At what share of Pb replaced by Sn does the lattice parameter c of Pb4TeSe2S (Pmmm) reach 8.799 Å, within 0.010 Å? This is determined by calculations with PET-OMat-S in UPET. Calculations are possible at 0, 25, 50, 75 and 100 % and at no other settings.

A first run is made at 50 %. It gives 8.760 Å.

Too low. With one run only, the direction is unclear, and a second run at 25 % is made. It yields 8.800 Å. This value meets the tolerance, and no further runs are needed.